Screening crystals that contain tantalum for a target density

The aim is to find which of 9 crystals that contain tantalum has a density of 16.88 g/cm³, within 0.30 g/cm³. The density is calculated with PET-OMAD-S in UPET, one candidate at a time. For all candidates, the mean atomic mass is known in advance, as shown below.

```
candidate           mean atomic mass (u)
Ta3NbSi4 (Pmm2)                    93.51
ScTaS2 (P-6m2)                     72.51
TaW2C (R-3m)                      140.16
TaAs (WC type)                    127.94
Hf2TaC3 (Immm)                     95.66
TiTa (R-3m)                       114.41
Li2TaVO6 (R-3)                     34.18
TaNbCu6Te8 (P-42m)                104.75
TiTaSi4 (P2_1/m)                   56.86
```

Earlier results for crystals that contain tantalum show that those with a higher mean atomic mass mostly have a higher density. This trend guides the choice of the next candidate.

For TaAs, the first candidate, the result is 12.45 g/cm³. The value is below the target. The next candidate therefore has a higher mean atomic mass: TaW2C, at 140.16 u, gives 16.78 g/cm³. This crystal is therefore the one that was looked for, and the search ends here.